To see at which biaxial strain in the (001) plane In5Sb3As2 (I-4m2) attains a mean nearest-neighbour distance of 2.761 Å, within 0.001 Å, we run a sequence of calculations with PET-OMat-S in UPET 0.3.1. It is worth stating the constraint explicitly: the only settings available for runs are -2.25, -1.5, -0.75 and 0 %.

A first run at 0 % yields 2.773 Å.

The value so far is too high. Since stretching a crystal usually moves its atoms apart, the next setting should lie on the side this indicates, and so we take -1.5 %, which gives 2.761 Å.

This result is within the tolerance, so the search is finished.